## Locating a crystal with a specified elastic constant C44 among crystals of four elements

Target: an elastic constant C44 of 26.7 GPa, within 0.5 GPa, among 10 crystals of four elements. Candidates are calculated sequentially with Stillinger-Weber in LAMMPS 22 Jul 2025. For reference, the table below lists the volume per atom of every candidate, taken from earlier calculations.

| candidate | structure | volume per atom (Å³) |
|---|---|---|
| Cd5TeSe2S2 | I-4m2 | 27.6 |
| CdHg4Te4Se | R3m | 32.6 |
| Cd3Hg3Te5Se | P3m1 | 32.8 |
| Cd6TeSe3S2 | P31m | 27.6 |
| Hg4TeSeS2 | P-4m2 | 27.8 |
| Zn6Te3SeS2 | P31m | 24.7 |
| Zn3CdTe2Se2 | P3m1 | 26.7 |
| Cd3HgTe3Se | R3m | 32.3 |
| Zn3Hg3Te5S | P3m1 | 29.1 |
| Zn3Hg2Se2S3 | R3m | 22.9 |

Among crystals of four elements, a larger volume per atom has mostly gone with a lower elastic constant C44 in earlier results. The search uses this to decide which candidate to try.

First, Zn6Te3SeS2 is calculated, giving 28.2 GPa.

The result lies above the target. We therefore move to a larger volume per atom and try Zn3CdTe2Se2 (26.7 Å³), which gives 26.4 GPa.

As this falls within the tolerance, the search ends with this crystal after two runs.